Calculations with PBE+D3(BJ) in VASP are used to identify which of 11 crystals of space group P-6m2 has a volume per atom of 23.286 Å³, to within 0.300 Å³. They are done one candidate at a time. Each candidate's mean atomic mass is available beforehand and is shown in the table.

```
candidate,mean atomic mass (u)
Zn2PF,45.2
ReSeS,99.1
ZnPbSe2,107.6
MoAsBr,83.6
AlB2P3,23.6
NbVO4,34.6
VMo3S8,49.6
TaPt3Te2S6,101.1
Cu2PI,71.2
Ti3MoS8,41.3
NbSn3Se8,90.1
```

Earlier results for crystals of space group P-6m2 show that those with a higher mean atomic mass mostly have a larger volume per atom. This guides the choice of the next candidate.

Starting with Zn2PF, the volume per atom is found to be 16.731 Å³. The result falls short of the target. The next candidate therefore has a higher mean atomic mass: MoAsBr (83.6 u), which gives 19.211 Å³. This is too low, so a crystal with a higher mean atomic mass is chosen next: ZnPbSe2, with a mean atomic mass of 107.6 u. It gives 30.790 Å³. From the last two results, a linear estimate places the target near a mean atomic mass of 92.0 u. NbSn3Se8, with 90.1 u, is the nearest candidate left and gives 23.367 Å³. Since this is within the tolerance, this crystal is the one that was looked for.